Among 13 crystals that contain selenium, one with a bulk modulus of 66 GPa (tolerance 1 GPa) is sought. Each candidate is calculated in turn with PET-OMat-S in UPET. The table lists the volume per atom of every candidate, as known from earlier calculations.

| candidate | structure | volume per atom (Å³) |
|---|---|---|
| Pb3SeS2 | P2/m | 28.075 |
| MgCdSe2 | Pmc2_1 | 28.372 |
| Ca4Te3Se | Pm-3m | 31.324 |
| Ge5SnTe4Se2 | Cm | 27.765 |
| MnCuSe2 | P3m1 | 22.429 |
| Cd2HgSe2S | P3m1 | 28.904 |
| Ag4TeSe3S2 | Cm | 21.310 |
| Mg6Cd2Se3S5 | P3m1 | 25.219 |
| La4SeS3 | Pm-3m | 26.160 |
| MgCd5Se4S2 | P3m1 | 28.130 |
| Ag2HgSiTeSe3 | Cm | 28.079 |
| Ag4TeSe2S3 | C2/m | 20.702 |
| Al2Cu2Se3S | C2 | 21.218 |

Guide: for crystals that contain selenium, earlier results show a lower bulk modulus mostly where the volume per atom is larger. For Ag4TeSe3S2, tried first, the bulk modulus comes out at 54 GPa. Below the target, so a smaller volume per atom is needed: Ag4TeSe2S3, at 20.702 Å³, gives 66 GPa. So this crystal is the one sought.